Sifting through crystals of space group P31m in pursuit of a given effective hole mass

Among 12 crystals of space group P31m, is there one whose effective hole mass comes to 0.29 mₑ, within 0.04 mₑ? The effective hole mass of each candidate is worked out in turn, using PBE in VASP. Here are the candidates alongside their band gap, as found in earlier calculations.

| candidate | band gap (eV) |
|---|---|
| ScAl2Ga3As6 | 0.672 |
| ZrSi5C6 | 1.317 |
| Y3ScAl6In2N12 | 1.795 |
| Si6GeC5 | 1.519 |
| Si5GeC6 | 2.380 |
| Mg3Cd3Te2SeS3 | 1.024 |
| Mg3Cd3Te5S | 1.268 |
| Zn6Te3Se2S | 0.386 |
| HfTi2Si3C6 | 1.109 |
| Mg5CdTe5Se | 1.965 |
| AlGa2In3P6 | 0.848 |
| AlIn5P6 | 0.868 |

The choice is guided by what earlier results show for crystals of space group P31m: those with a larger band gap mostly also have a larger effective hole mass.

1. The first candidate is ZrSi5C6, with an effective hole mass of 1.10 mₑ.
2. Since the value is above the target, a crystal with a smaller band gap comes next. Zn6Te3Se2S, whose band gap is 0.386 eV, yields 0.21 mₑ.
3. Joining the last two results with a straight line gives a band gap of about 0.470 eV for the target, and among the remaining crystals ScAl2Ga3As6 (0.672 eV) lies nearest. Its result is 0.25 mₑ.

With that result, the search has found its crystal, after three runs.